## Finding the crystal among crystals of space group I4/mmm with the wanted elastic constant C13

Which of these 9 crystals of space group I4/mmm has an elastic constant C13 of 159.44 GPa, within 5.00 GPa? We calculate the elastic constant C13 one candidate at a time with PBEsol in the unnamed code.

For each candidate, the formation energy is known from calculations done before. The values are:

| candidate | formation energy (eV/atom) |
|---|---|
| Zr2HfN3 | -1.9196 |
| MnCo5Pd2 | 0.0844 |
| NiAgRu2 | 0.4999 |
| Sc2Al4FeGe2 | -0.5781 |
| Cu2AgAu | 0.0050 |
| V3Cu2 | 0.0141 |
| Zr4P4C | -0.5307 |
| Sc2GaC2 | -0.4268 |
| NiCu2Pt | -0.0550 |

Earlier results for crystals of space group I4/mmm show that those with a higher formation energy mostly have a higher elastic constant C13. We use this to guide the choice.

1. We began with Cu2AgAu, whose elastic constant C13 comes out at 148.64 GPa.
2. To bring the value up to the target, we chose a crystal with a higher formation energy, namely V3Cu2 at 0.0141 eV/atom. The result is 134.79 GPa.
3. The result for V3Cu2 moved away from the target, against the rule of thumb, so the formation energy is not all that matters. We carry on with the search. To bring the value up to the target, we chose a crystal with a higher formation energy, namely NiAgRu2 at 0.4999 eV/atom. The result is 196.05 GPa.
4. A straight line through the last two results puts the target at a formation energy of about 0.2096 eV/atom. Of the candidates left, MnCo5Pd2 comes closest, with 0.0844 eV/atom, and it gives 158.87 GPa.

With that, we have found the crystal we wanted, and no further candidates need checking.